Which of 8 films with (0001) faces has a surface energy of 2.1 J/m², within 0.1 J/m²? The surface energy is calculated with MEAM in LAMMPS 22 Jul 2025 for one candidate at a time. The table below summarises the mean nearest-neighbour distance of the candidates, known from earlier calculations.

| candidate | crystal structure | film | mean nearest-neighbour distance (Å) |
|---|---|---|---|
| Ni(0001) | hcp | 18.1 Å | 2.478 |
| Li(0001) | hcp | 10.0 Å | 3.016 |
| Ag(0001) | hcp | 9.4 Å | 2.838 |
| Pb(0001) | hcp | 17.5 Å | 3.443 |
| Co(0001) | P6_3/mmc | 6.0 Å | 2.457 |
| Cu(0001) | hcp | 16.5 Å | 2.532 |
| Ti(0001) | hcp | 18.6 Å | 2.876 |
| CoCu2(0001) | P-3m1 | 12.7 Å | 2.523 |

For films with (0001) faces, earlier results indicate that the surface energy is mostly lower where the mean nearest-neighbour distance is larger. The search uses this as a guide.

First comes Cu(0001), with a surface energy of 1.2 J/m². Too low a result calls for a smaller mean nearest-neighbour distance, and Co(0001), with 2.457 Å, gives 2.1 J/m². Since this is within the tolerance of the target value, this crystal is the one that was looked for, found after two runs.